Target: a band gap of 1.69 eV for BaTiO3 (cubic perovskite), within 0.01 eV. Parameter: shear strain ε_xy. Method: PBEsol in the unnamed code. Runs are limited to 0, +0.33, +0.67, +1, +1.33, +1.67 and +2 %.

A first calculation at 0 % yields 1.82 eV.

Starting from an end setting gave a result that is too high. The search therefore proceeds in the one direction left open, to +0.33 %, where the result is 1.80 eV.

A straight line through the last two runs reaches the target at about +2.15 %. The nearest available setting is +2 %, which gives 1.68 eV.

This is within the tolerance, and the search ends.